Crystals that contain selenium with a given band gap

The search seeks, among 13 crystals that contain selenium, one with a band gap of 3.3 eV to within 0.1 eV, calculating each candidate in turn with G0W0@PBE in VASP. Structural relaxation preceded the calculations and was done with PBE. Each candidate's mean atomic mass, known in advance, is given below.

```json
[
  {"candidate": "BeCd2SeS2", "structure": "P3m1", "mean atomic mass (u)": 62.8},
  {"candidate": "Mg3TeSeS", "structure": "P3m1", "mean atomic mass (u)": 51.9},
  {"candidate": "HfTiSe4", "structure": "P2_1/m", "mean atomic mass (u)": 90.4},
  {"candidate": "Y2SeO2", "structure": "P-3m1", "mean atomic mass (u)": 57.8},
  {"candidate": "BaMgTeSe", "structure": "R3m", "mean atomic mass (u)": 92.1},
  {"candidate": "BeSe", "structure": "wurtzite", "mean atomic mass (u)": 44.0},
  {"candidate": "HfSe2", "structure": "P4_2/nmc", "mean atomic mass (u)": 112.1},
  {"candidate": "Cs2Se", "structure": "P2_1/c", "mean atomic mass (u)": 114.9},
  {"candidate": "Ge2Pb2TeSe3", "structure": "Cm", "mean atomic mass (u)": 115.5},
  {"candidate": "ZrSnSe2S2", "structure": "C2", "mean atomic mass (u)": 72.0},
  {"candidate": "Sr2SeS", "structure": "P4/mmm", "mean atomic mass (u)": 71.6},
  {"candidate": "GeSnSe2", "structure": "Cm", "mean atomic mass (u)": 87.3},
  {"candidate": "ZnBeSe2", "structure": "P3m1", "mean atomic mass (u)": 58.1}
]
```

In earlier results for crystals that contain selenium, those with a higher mean atomic mass mostly showed a smaller band gap. Candidates are chosen with this in mind.

1. Calculation begins with Y2SeO2, whose band gap is 3.6 eV.
2. Too high, so the search turns to a higher mean atomic mass, choosing BeCd2SeS2 (62.8 u), which gives 2.4 eV.
3. From the last two results, a linear estimate gives a mean atomic mass of about 59.0 u. The closest candidate left is ZnBeSe2 (58.1 u), which gives 3.3 eV.

It is thus the crystal sought, found after three runs.